The aim is to identify, from 9 crystals that contain hafnium, a crystal whose density of states near the Fermi level equals 0.501 states/eV per atom with a tolerance of 0.030 states/eV per atom. Candidates are calculated one after another with PBE in GPAW.

The volume per atom of each candidate, known from earlier calculations, is listed below.

```
candidate,volume per atom (Å³)
HfTa2C3 (P-3m1),11.6
HfMoP2 (Imm2),16.2
HfTiC2 (R-3m),11.4
Zr3Hf4Mn (Pmm2),21.8
HfVGe (I4/mmm),16.7
HfPt (CsCl type),18.6
Sr2HfNbO6 (P4/mmm),13.9
Hf4ZnSi (I422),19.3
HfTa4C5 (Immm),11.5
```

Among crystals that contain hafnium, previous calculations show that a larger volume per atom generally accompanies a higher density of states near the Fermi level. The selection is informed by this correlation. The initial calculation, for HfTiC2, returns a density of states near the Fermi level of 0.148 states/eV per atom. With the value too low, a larger volume per atom is sought, and HfMoP2 (16.2 Å³) is selected. It returns 0.199 states/eV per atom. As this falls short of the target, a crystal with a larger volume per atom is chosen next: Hf4ZnSi, with 19.3 Å³, which gives 1.034 states/eV per atom. A straight line through the last two results places the target at a volume per atom of about 17.3 Å³. Of the remaining candidates, HfVGe (16.7 Å³) comes closest and gives 0.516 states/eV per atom. Agreement with 0.501 states/eV per atom is achieved within the tolerance, identifying this crystal as the one sought.